## Ca3SbAs (Pmm2): choosing the biaxial strain in the (001) plane to reach a given volume per atom

The question here is at which biaxial strain in the (001) plane the volume per atom of Ca3SbAs (Pmm2) reaches 37.7 Å³, within 0.1 Å³. I answered it with LAK calculations in VASP. I could run the calculations only at the following settings: -1, 0, +1 and +2 %.

The first run, at 0 %, gave 37.1 Å³.

The last result was too low, and because stretching a crystal usually gives it more volume, the following run used +1 %. It returned 37.7 Å³. Since this value lies within the tolerance, no further runs were needed, and the search took two runs in total.